The formation energy of crystals of space group P-3m1: locating a target value

Exercise: which of 9 crystals of space group P-3m1 has a formation energy of -0.583 eV/atom, within 0.060 eV/atom? The formation energy is calculated with PBE in VASP, one candidate at a time. From earlier calculations, each candidate has a known mean nearest-neighbour distance. The table gives them.

```
candidate  mean nearest-neighbour distance (Å)
Ga3Pt2                                    2.56
Al3Co2Rh                                  2.48
Hf2NbCN2                                  2.26
In2AgSn                                   3.10
LiAgSn2                                   2.78
CuPd                                      2.60
AuMo2                                     2.74
Sc5VN6                                    2.21
Mg3SeS2                                   2.65
```

To choose, we look at earlier results for crystals of space group P-3m1. There, a higher formation energy mostly goes with a larger mean nearest-neighbour distance.

Start with LiAgSn2. Its formation energy is -0.096 eV/atom. This is too high. So we pick a crystal with a smaller mean nearest-neighbour distance: CuPd, with 2.60 Å. It gives -0.036 eV/atom. For CuPd the value moved the wrong way. The rule of thumb fails here. The mean nearest-neighbour distance alone does not decide the result. We continue. We are too high. A crystal with a smaller mean nearest-neighbour distance should help. Al3Co2Rh has 2.48 Å and gives -0.743 eV/atom. Draw a straight line through the last two points. It meets the target near a mean nearest-neighbour distance of 2.51 Å. The closest remaining candidate is Ga3Pt2 (2.56 Å). The result is -0.589 eV/atom. This crystal meets the target of -0.583 eV/atom. We stop after four runs.